Among 10 crystals that contain chromium, a crystal with a Debye temperature of 661.78 K within 20.00 K is sought. The candidates are calculated one after another with PET-OMat-S in UPET. Each candidate's mean atomic mass, already known, is given in the table below.

| candidate | mean atomic mass (u) |
|---|---|
| Na3CrI6 (P-31c) | 88.24 |
| CrW2MoN4 (P3m1) | 71.46 |
| Nb2CrN3 (P-6m2) | 46.64 |
| NbCrW2N4 (P3m1) | 71.08 |
| TiNbCr2O8 (Cmmm) | 31.06 |
| Hf3Ti3Cr2N8 (Immm) | 55.94 |
| Li2CrTe2 (P-4m2) | 64.22 |
| CrCd2O4 (I4/mmm) | 48.69 |
| Nb3CrC2N2 (Cm) | 47.84 |
| Cr2CdSe4 (spinel) | 76.04 |

For crystals that contain chromium, it is known from earlier results that the Debye temperature is mostly lower where the mean atomic mass is higher. This relation served as a guide in the search.

The search is begun with Hf3Ti3Cr2N8, giving 572.70 K.

The value is too low, and CrCd2O4, having a lower mean atomic mass of 48.69 u, is therefore examined. It gives 387.36 K.

The result for CrCd2O4 moved away from the target, contrary to the rule of thumb, so the mean atomic mass alone does not decide the outcome. The search is nevertheless continued. To raise the result, a crystal with a lower mean atomic mass is selected: TiNbCr2O8 (31.06 u). Its calculation yields 667.11 K.

The target of 661.78 K is reached within the tolerance, and the search was completed after three runs with this crystal.